The search looks among 14 crystals of space group P-4m2 for one with a Debye temperature of 688.16 K, to within 20.00 K. Candidates are calculated one after the other with PET-OMAD-S in UPET 0.3.1.

For each candidate, the volume per atom is already known from earlier calculations:

```
candidate   volume per atom (Å³)
SiGe3                      21.96
TiAlN2                     11.25
B2SbAs                     15.64
Cu2ICl                     22.28
Mg3HgS4                    23.18
SiSn3                      30.65
ScAlN2                     12.27
HfSiC2                     12.92
SiPb3                      35.29
ZnCd2HgSe4                 26.76
Mg2Ag2BiSb                 23.44
Na2MgZnAs2                 21.19
Cd4Te3Se                   32.64
SnPbC2                     17.03
```

Earlier results for crystals of space group P-4m2 show that those with a larger volume per atom mostly have a lower Debye temperature. This guides the choice of the next candidate.

Starting with Na2MgZnAs2, the Debye temperature comes out at 287.21 K. To bring the value up, a crystal with a smaller volume per atom is chosen: TiAlN2, at 11.25 Å³. It gives 682.24 K. That matches the target of 688.16 K, and the search stops with this crystal.